Among 17 sulfur-doped crystals, the workflow searches for one with a gap between filled and empty levels of 5.2 eV within 0.2 eV. The gap between filled and empty levels is obtained from HSE06 calculations in the unnamed code, one candidate at a time. Earlier calculations provide the change in volume per atom for every candidate, as shown in the following table.

| candidate | crystal structure | defect | change in volume (%) |
|---|---|---|---|
| CdTe | wurtzite | S-doped, cell of 36 atoms | -1.763 |
| Sr2NbAlO6 | Fm-3m | S-doped, cell of 40 atoms | 4.267 |
| NbInO4 | P2/c | S-doped, cell of 24 atoms | 5.088 |
| TiBi2O5 | Cmc2_1 | S-doped, cell of 32 atoms | 3.576 |
| Ta2O5 | Cmmm | S-doped, cell of 42 atoms | 0.366 |
| ZnGeO3 | Pnma | S-doped, cell of 40 atoms | 3.722 |
| Li7TaO6 | R3 | S-doped, cell of 56 atoms | 3.470 |
| Ba2MgP2 | Ibam | S-doped, cell of 30 atoms | -0.761 |
| GaAgO2 | Pna2_1 | S-doped, cell of 32 atoms | 2.976 |
| SrZrO3 | Pnma | S-doped, cell of 40 atoms | 2.753 |
| BaWO4 | I4_1/a | S-doped, cell of 24 atoms | 4.939 |
| YVO4 | I4_1/a | S-doped, cell of 24 atoms | 4.918 |
| CaTiGeO5 | C2/c | S-doped, cell of 32 atoms | 4.516 |
| SiB3 | Imma | S-doped, cell of 32 atoms | 0.838 |
| Ca2SiO4 | I4/mmm | S-doped, cell of 35 atoms | 6.154 |
| Si | Cmcm | S-doped, cell of 60 atoms | 0.055 |
| ZnAl2O4 | spinel | S-doped, cell of 28 atoms | 4.666 |

Among sulfur-doped crystals, a larger change in volume per atom has mostly gone with a larger gap between filled and empty levels in earlier results. This trend guides the choice of candidates.

1. For the first candidate, S-doped GaAgO2, the calculation gives 1.4 eV.
2. Since the value is too low, a candidate with a larger change in volume per atom is chosen next. This is S-doped Ca2SiO4, whose change in volume per atom is 6.154 %, and its result is 5.3 eV.

This crystal is the one that was looked for, so the search ends here.